## Finding the biaxial strain in the (0001) plane at which MgCl2 (CdI2 type) reaches a wanted minimum direct gap

I want the biaxial strain in the (0001) plane at which MgCl2 (CdI2 type) has a minimum direct gap of 6.187 eV, to within 0.010 eV. To find it, I run r2SCAN+D3(BJ) calculations in GPAW. Runs are only possible at 0, +0.5, +1 and +1.5 %.

I start at 0 %, which gives 6.422 eV. Starting from the extreme setting gave a value that is too high, so I move inward to +1 %. The result is 6.265 eV. A linear estimate from the last two runs puts the target at about +1.50 %. I use the nearest setting, +1.5 %, and obtain 6.188 eV. I am now within the tolerance of the target and stop after three runs.